Using PBEsol in CP2K, we search for the share of P replaced by As at which the band gap of GaPO4 (P3_121) comes to 3.595 eV, allowing a deviation of 0.070 eV. We can run the calculation only at 0, 33.3, 66.7 and 100 %.

A first calculation at 100 % returns 3.073 eV.

An extreme setting starts the search, and its result falls short of the target. This leaves candidates on one side only. Among them, 66.7 % comes next and gives 3.269 eV.

From a linear estimate through the last two points, the target lies at about 11 %. At 0 %, the closest available setting, the calculation gives 4.452 eV.

A linear estimate from the last two runs places the target near 48 %. We run at 33.3 %, the closest available setting, and obtain 3.615 eV.

The result is close enough to the target of 3.595 eV, so no further run is needed.